The search here runs through 14 crystals of space group P422, looking for a formation energy of -1.9803 eV/atom within 0.0200 eV/atom. Each candidate is calculated in turn with r2SCAN, using the unnamed plane-wave code. As a starting point, here is the mean nearest-neighbour distance of each candidate from earlier calculations.

```
candidate	mean nearest-neighbour distance (Å)
TaWSe8	2.60
TaNbSe8	2.57
Th8CdCu3	3.00
Th8Cd3Cu	3.08
Ta8BC3	2.41
In8Ni3Ag	2.71
Ta8B3C	2.44
Ta8Ni3Pt	2.56
In8NiAg3	2.79
NiPtRh2Pb8	2.90
TaWS8	2.27
Ta8NiPt3	2.62
TaWTe8	2.85
V2BiSbO8	1.85
```

Previous results offer a hint for crystals of space group P422: where the mean nearest-neighbour distance is larger, the formation energy is mostly higher too. Starting with Ta8BC3, the calculation gives -0.2920 eV/atom. Above the target, then. Next in line is V2BiSbO8, chosen for its smaller mean nearest-neighbour distance of 1.85 Å, and it gives -1.9875 eV/atom. That matches the target of -1.9803 eV/atom, so this crystal is the one sought.